To find the strain along [001] under uniaxial stress that gives SnO2 (rutile) a band gap of 0.828 eV (within 0.007 eV), I ran VASP 6.6.1 with PBEsol at several settings. The calculations can only be done at -1, -0.5, 0, +0.5 and +1 %, so those are the values to pick from.

The first run, at 0 %, gave 0.876 eV. That is too high. One run doesn't tell which way to go, so I ran a second one at +1 %. It gave 0.808 eV. Drawing a straight line through the last two points gives about +0.71 %. The closest I could run was +0.5 %, which gave 0.842 eV. +0.5 % and +1 % are neighbours among the settings. The target of 0.828 eV lies between their results, but neither is within the tolerance. The closest is +0.5 %, with 0.842 eV. A straight line between the two reaches the target at about +0.71 %.

For reference, this is the full list of runs in the order they were done.

| strain (%) | band gap (eV) |
|---|---|
| 0 | 0.876 |
| 1 | 0.808 |
| 0.5 | 0.842 |